# Searching crystals of space group C2/m that contain carbon for a target formation energy

This search covers 13 crystals of space group C2/m that contain carbon. The goal is a formation energy of −0.820 eV/atom, within 0.040 eV/atom. Each candidate is calculated in turn with r2SCAN in VASP. Earlier calculations give the mean nearest-neighbour distance for every candidate. They are listed here.

\begin{tabular}{lr}
\hline
candidate & mean nearest-neighbour distance (Å) \\
\hline
Ta3NbC2 & 2.1914 \\
ZrTi2MoC4 & 2.1783 \\
Mg2C3 & 1.6866 \\
Ta6WC7 & 2.2136 \\
Hf3Nb3C2N4 & 2.2214 \\
HfTa3C2 & 2.2052 \\
Hf6Al2CN & 2.3740 \\
CdHg2C3N6 & 1.5275 \\
ZrTa3C4 & 2.2372 \\
Nb3CN2 & 2.1870 \\
TiTa3C2 & 2.1767 \\
ZrTa3C2 & 2.2088 \\
HfV3C4 & 2.0681 \\
\hline
\end{tabular}

Earlier results for crystals of space group C2/m that contain carbon show a trend. Those with a larger mean nearest-neighbour distance mostly have a lower formation energy. This trend guides the choice of candidates.

For ZrTi2MoC4, the first candidate, the formation energy is −0.778 eV/atom. This lies above the target. Next is HfTa3C2, whose mean nearest-neighbour distance is larger, at 2.2052 Å. Its result is −0.722 eV/atom. HfTa3C2 did not follow the tendency. Its result is further from the target. The mean nearest-neighbour distance is not the whole story, and the search goes on. Since the value was above the target, ZrTa3C4 was tried next, with a larger mean nearest-neighbour distance of 2.2372 Å. The result was −0.824 eV/atom. The result is within the tolerance of the target. This crystal is the answer, found after three runs.